# A search over crystals of three elements for a chosen value of band gap

To find a band gap of 2.452 eV, within 0.100 eV, among 14 crystals of three elements, we calculate the band gap of single candidates in turn, with B3LYP in VASP. We did not relax the structures with the same method: that step had already been done with PBEsol. The table below lists the mean atomic mass of each candidate, which is already known.

| candidate | structure | mean atomic mass (u) |
|---|---|---|
| AlInAs2 | R3m | 72.9 |
| Sr2SnO4 | I4/mmm | 51.1 |
| Ga2AsP | Ima2 | 61.3 |
| SrClF | P4/nmm | 47.4 |
| Ga2SeS2 | Cc | 56.5 |
| Cd5Se2S3 | R3m | 81.6 |
| V2CdO6 | C2/m | 34.5 |
| AgTcO4 | I4_1/a | 44.8 |
| CsAgO | I4/mmm | 85.6 |
| CsMnCl3 | R3m | 58.8 |
| WMoO6 | P-1 | 47.0 |
| Pb2TeS | R-3m | 143.5 |
| SrTiO3 | P4/mbm | 36.7 |
| CaMg2N2 | P-3m1 | 23.3 |

For crystals of three elements, earlier results suggest that mean atomic mass and band gap mostly move in opposite directions. A candidate with a higher mean atomic mass is therefore likely to have a smaller band gap, and we choose accordingly.

The search opens with AlInAs2. Its band gap is 1.641 eV. We fall short of the target, so the next candidate is Ga2SeS2, with a lower mean atomic mass of 56.5 u. Its result is 2.445 eV. That is close enough to the target of 2.452 eV, so this crystal is our answer.